# Pressure as a control on the lattice parameter a of ZrAgTeSe (R3m)

Calculations with PET-OMAD-S in UPET are used to determine the pressure at which ZrAgTeSe (R3m) has a lattice parameter a of 3.641 Å, to within 0.009 Å. It should be kept in mind that the calculations were restricted to 0, 2, 4, 6 and 8 GPa.

Starting at 2 GPa, the result is 3.725 Å. The current value is too high, and the physics offers a clear guide here: pressure usually shortens the lattice parameters. Following this, the search turns to 4 GPa, where the value is 3.684 Å.

The last two runs, joined by a straight line, point to roughly 6.1 GPa. At 6 GPa, the closest setting available, the value is 3.638 Å. This meets the target of 3.641 Å within the tolerance, which concludes the search after three runs.